Candidates: 9 tantalum-doped crystals that contain molybdenum. Target: a substitution energy of 0.5 eV, within 0.1 eV. Method PET-OMAD-S, code UPET, one candidate per run. Candidates and their distance to the site's neighbours, from prior calculations:

\begin{tabular}{lrrr}
\hline
candidate & crystal structure & defect & mean distance to neighbours (Å) \\
\hline
TiNb3Mo2C3 & P3m1 & Ta-doped, cell of 36 atoms & 2.1571 \\
NbMoN2 & P-6m2 & Ta-doped, cell of 32 atoms & 2.1926 \\
W3MoO12 & Pmm2 & Ta-doped, cell of 32 atoms & 1.9336 \\
LiInMo3O8 & P3m1 & Ta-doped, cell of 26 atoms & 2.0346 \\
ReMoO6 & P4mm & Ta-doped, cell of 32 atoms & 1.9524 \\
WMoO6 & P4/nmm & Ta-doped, cell of 32 atoms & 1.9252 \\
WMoSi4 & P2 & Ta-doped, cell of 36 atoms & 2.6349 \\
NbMoB4 & P6/mmm & Ta-doped, cell of 24 atoms & 2.4139 \\
ZrHfMo4 & F-43m & Ta-doped, cell of 24 atoms & 3.1209 \\
\hline
\end{tabular}

Trend from earlier results, limited to tantalum-doped crystals that contain molybdenum: larger distance to the site's neighbours, mostly higher substitution energy. Candidates are picked accordingly. First calculated: Ta-doped LiInMo3O8, at -1.6 eV. This is too low, so the next candidate has a larger distance to the site's neighbours: Ta-doped WMoSi4, with 2.6349 Å. It gives -0.4 eV. Linear estimate: distance to the site's neighbours about 3.0851 Å. Nearest remaining candidate: Ta-doped ZrHfMo4, at 3.1209 Å. Result: 0.5 eV. This is the crystal that was looked for, after three runs.